For TaNb3Se8 (P2/m), we search for the biaxial strain in the (100) plane that brings the volume per atom to 21.648 Å³, within 0.020 Å³. Each run uses PBEsol in VASP 6.6.1. The available runs use 0, +0.5, +1 and +1.5 %, and nothing lies in between.

At 0 %, the first calculation yields 21.288 Å³.

At this point the value is too low. The next run uses +0.5 %, because stretching a crystal usually gives it more volume, and it gives 21.409 Å³.

From a straight line through the last two points, the target lies at about +1.49 %. The nearest setting, +1.5 %, gives 21.654 Å³.

This meets the target of 21.648 Å³ within the tolerance, after three runs in total.